**Searching crystals that contain tungsten for a target Young's modulus**

The question is which of 12 crystals that contain tungsten comes within 10 GPa of a Young's modulus of 233 GPa. Calculations with PET-OMAD-S in UPET 0.3.1 check one candidate at a time.

Each candidate already has a calculated formation energy. The values are these:

```
candidate	structure	formation energy (eV/atom)
WMo3N4	C2/m	-0.5712
TaW2N3	P-6m2	-0.6541
TaWSi2Ge2	Cmmm	-0.2754
ZrW3Si7Ge	I4mm	-0.3754
ZrHfWC3	P3m1	-0.6723
VWSi2	Pmm2	-0.2497
TaW5CN5	P3m1	-0.1593
W2C	P-31m	-0.0706
Zr2WMoSi4Ge4	Pmc2_1	-0.3452
TaNbW2	C2/c	-0.0340
TiRuWC	P-6m2	-0.3770
HfTa2W2C5	C2/m	-0.4356
```

The choice follows a trend seen in earlier results for crystals that contain tungsten. Those with a higher formation energy mostly have a lower Young's modulus. The first calculation treats ZrHfWC3 and yields 428 GPa. That is too high, so the next candidate has a higher formation energy: Zr2WMoSi4Ge4, at -0.3452 eV/atom. It gives 226 GPa. The value falls within the tolerance, which makes this the crystal the search looks for.